Out of 11 crystals that contain niobium, which one comes to a formation energy of -2.863 eV/atom, within 0.100 eV/atom? We check the candidates one after another with r2SCAN+rVV10 in the unnamed code. From previous calculations, the candidates have these values of mean nearest-neighbour distance:

<table>
<tr><th>candidate</th><th>structure</th><th>mean nearest-neighbour distance (Å)</th></tr>
<tr><td>NaLiTaNbO6</td><td>R3</td><td>1.963</td></tr>
<tr><td>Nb2V2CN3</td><td>P4mm</td><td>2.060</td></tr>
<tr><td>Zr2Nb2CN3</td><td>P4mm</td><td>2.207</td></tr>
<tr><td>Hf2Nb2CN3</td><td>P4mm</td><td>2.181</td></tr>
<tr><td>NbFeSb</td><td>half-Heusler</td><td>2.558</td></tr>
<tr><td>NbPtSe4</td><td>P2/m</td><td>2.546</td></tr>
<tr><td>MgNb2Pb3O9</td><td>P-3m1</td><td>2.132</td></tr>
<tr><td>SrLi2Nb2O7</td><td>I4/mmm</td><td>2.026</td></tr>
<tr><td>Nb2Al3Cu</td><td>P6_3/mmc</td><td>2.618</td></tr>
<tr><td>TiNbSe</td><td>P4/nmm</td><td>2.651</td></tr>
<tr><td>Nb4Te5S3</td><td>Cm</td><td>2.595</td></tr>
</table>

The choice is guided by a pattern seen earlier in crystals that contain niobium. Those whose mean nearest-neighbour distance is larger mostly have a higher formation energy. The first candidate is Nb4Te5S3, with a formation energy of -0.817 eV/atom. The value lies above the target. A crystal with a smaller mean nearest-neighbour distance should help, so SrLi2Nb2O7 (2.026 Å) is next, giving -2.962 eV/atom. With this result, the search is over: this is the crystal we wanted, found after two runs.